We look for the strain along [0001] under uniaxial stress that gives B2SbP (R3m) a mean nearest-neighbour distance of 2.0366 Å, to within 0.0020 Å. Each run is an r2SCAN+D4 calculation in VASP 6.6.1. We may pick from -3, -1.5, 0, +1.5 and +3 %. No other setting can be run.

The first run, at 0 %, gives 2.0263 Å.

We know that stretching a crystal usually moves its atoms apart. The current value is too low. This points to +3 % as the next setting. The result is 2.0465 Å.

The linear estimate from the last two runs is +1.5 %. Nearest to that is +1.5 %, which gives 2.0363 Å.

That is close enough to 2.0366 Å. The search stops after three runs.